# Candidates from crystals of space group I4_1/amd that contain oxygen with a required mean nearest-neighbour distance

We look for a crystal among 11 crystals of space group I4_1/amd that contain oxygen whose mean nearest-neighbour distance is 1.950 Å, to within 0.010 Å. Each candidate is calculated in turn with MACE-MPA-0, using MACE.

The mean atomic mass of each candidate is already known and is listed in the following table.

| candidate | mean atomic mass (u) |
|---|---|
| TaBiO4 | 75.65 |
| CsNdO2 | 77.29 |
| LuTaO4 | 69.99 |
| ZrO2 | 41.07 |
| TiO2 | 26.62 |
| ScSbO4 | 38.45 |
| YAsO4 | 37.97 |
| HfO2 | 70.16 |
| SbO2 | 51.25 |
| NaLuO2 | 57.49 |
| CaMoO4 | 33.34 |

For crystals of space group I4_1/amd that contain oxygen, previous results indicate that the mean nearest-neighbour distance is mostly larger where the mean atomic mass is higher. This trend is used to choose candidates.

The first candidate is SbO2, and its mean nearest-neighbour distance comes out as 2.149 Å. That is above the target, so we choose TiO2, whose mean atomic mass of 26.62 u is lower. It gives 1.958 Å. This is the crystal that was looked for, so the search ends here.